**Using the biaxial strain in the (111) plane to bring the volume per atom of Ge (diamond) to a wanted value**

The task in this exercise is to find the biaxial strain in the (111) plane that brings the volume per atom of Ge (diamond) to 24.56 Å³, to within 0.06 Å³, using r2SCAN-L as implemented in VASP. Calculations are available only at the following settings: 0, +1, +2 and +3 %.

A first calculation at 0 % returns 23.31 Å³. So far the result is too low. We know that stretching a crystal usually gives it more volume. Following that, the next run uses +1 % and yields 23.74 Å³. Next, a straight line through the two latest points suggests about +2.9 %. The nearest available choice, +3 %, yields 24.56 Å³. Here the result meets the target within the tolerance, and the search is complete after three runs.